I am looking for a crystal among 10 crystals that contain molybdenum whose Fermi velocity is 4.14 ×10⁵ m/s, give or take 0.20 ×10⁵ m/s. Each candidate is calculated separately with r2SCAN in Quantum ESPRESSO. All structures used here had already been relaxed with PBE. The mean atomic mass is already known for every candidate and is listed below.

```
candidate,structure,mean atomic mass (u)
MoSi2,fluorite,50.71
MoH,P4_2/mmc,48.48
AlMo,P4/mmm,61.47
NbMoN2,Pmm2,54.22
WMoN2,P-3m1,76.95
MoP,WC type,63.46
TaMo,Cmmm,138.45
TiMo,CsCl type,71.91
ZrMoN2,P-3m1,53.80
CrMoN2,Pmm2,43.99
```

For crystals that contain molybdenum, earlier results link a higher mean atomic mass to a higher Fermi velocity in most cases. That guided which candidate I took.

First run: TaMo, giving 6.63 ×10⁵ m/s. Since the result is above the target, I picked a crystal with a lower mean atomic mass: TiMo, at 71.91 u. It gives 4.25 ×10⁵ m/s. The result meets the target value 4.14 ×10⁵ m/s, so this is the crystal I was looking for.